For BN (wurtzite), the biaxial strain in the (10-10) plane is sought at which the volume per atom equals 5.59 Å³ to within 0.02 Å³. The calculations employ PBE and were run in GPAW. Runs are possible at -3.6, -2.4, -1.2 and 0 % and at no other settings.

The initial run was made at 0 % and produced 5.96 Å³.

It is established that stretching a crystal usually gives it more volume. Given that the value so far is too high, the next setting to examine is -2.4 %, and its result is 5.71 Å³.

A straight line through the last two runs reaches the target at about -3.6 %. The nearest available setting is -3.6 %, which gave 5.58 Å³.

The tolerance is met, and the search is accordingly closed.